### Biaxial strain in the (100) plane as a control on the mean nearest-neighbour distance of Co2NiPtB4 (Pm)

Which biaxial strain in the (100) plane gives Co2NiPtB4 (Pm) a mean nearest-neighbour distance of 1.962 Å, within 0.001 Å, is the question here, and calculations with PBEsol in VASP 6.6.1 settle it. Runs are available at -1.5, -1, -0.5 and 0 % and at no other settings.

The search starts at 0 %, where the result is 1.964 Å. The search now has a value that is too high. Because stretching a crystal usually moves its atoms apart, it turns to -0.5 %, and this run produces 1.962 Å. This is within the tolerance of the target value, so the search ends.